**Picking out a crystal of wanted band gap from crystals that contain zirconium**

We search 9 crystals that contain zirconium for one with a band gap of 2.68 eV, within 0.10 eV, computing candidates one by one with PBEsol in CP2K. All crystal structures used here come from an earlier relaxation with r2SCAN.

Below, every candidate appears with its known mean atomic mass.

```
candidate            mean atomic mass (u)
ZrHfSn2O6 (P4/mmm)                   60.3
ZrSi2GeO8 (Cm)                       29.0
ZrSi3O8 (P3m1)                       25.3
ZrNb2 (cubic Laves)                  92.3
Zr3N2O3 (Cmcm)                       43.7
ZrSiGe2O6 (Amm2)                     36.1
ZrAlMoN3 (I4mm)                      42.7
ZrTiVN3 (P3m1)                       38.7
Zr4AgAu (P4/mmm)                    111.6
```

Among crystals that contain zirconium, a higher mean atomic mass has mostly gone with a smaller band gap in earlier results, and the search uses this as a guide. We start with ZrHfSn2O6, which gives 1.69 eV. Since the result falls short, the next pick has a lower mean atomic mass: Zr3N2O3 at 43.7 u, yielding 2.75 eV. The search is therefore over: this crystal meets 2.68 eV.